Finding a crystal with the right bulk modulus among crystals that contain nitrogen

We have 12 crystals that contain nitrogen and want the one whose bulk modulus is 165 GPa, within 6 GPa. Each candidate gets its own PET-MAD-S 1.6 calculation in UPET 0.3.1, one after another. Here is the volume per atom for each candidate, taken from earlier calculations:

```
candidate  structure  volume per atom (Å³)
AlGa3P2N2         Cm                 15.55
Sc5GaN6           Cm                 12.97
TaNb2VN4        Pmm2                 10.34
GaIn2N3        I-4m2                 14.08
YSc2N3          C2/m                 12.48
ZrHf2TiN4       Pmm2                 11.34
Sn3N4         P6_3/m                 16.75
Zr2Hf2C3N       R-3m                 12.64
CrN          WC type                  8.09
YScAlN3         P3m1                 11.36
YAlGa2N4          Pm                 12.66
Hf2NbCN2        Immm                 11.64
```

For crystals that contain nitrogen, earlier results show that the volume per atom and the bulk modulus mostly move in opposite directions, with a larger volume per atom going along with a lower bulk modulus, and that guides the search.

First up is TaNb2VN4, which gives 299 GPa.

We're above the target, so we pick AlGa3P2N2, whose volume per atom of 15.55 Å³ is larger. That gives 112 GPa.

The linear estimate from the last two results is a volume per atom of about 14.07 Å³. Of those left, GaIn2N3 is nearest, with 14.08 Å³, and it comes out at 152 GPa.

Following a straight line through the last two results lands at a volume per atom near 13.60 Å³. Sc5GaN6, at 12.97 Å³, is the nearest remaining match, and it gives 151 GPa.

The rule of thumb let us down with Sc5GaN6, whose result moved away from the target. The volume per atom is only part of the picture, and we continue. We're below the target, so we pick YSc2N3, whose volume per atom of 12.48 Å³ is smaller. That gives 167 GPa.

That settles it: this crystal is the one we were looking for.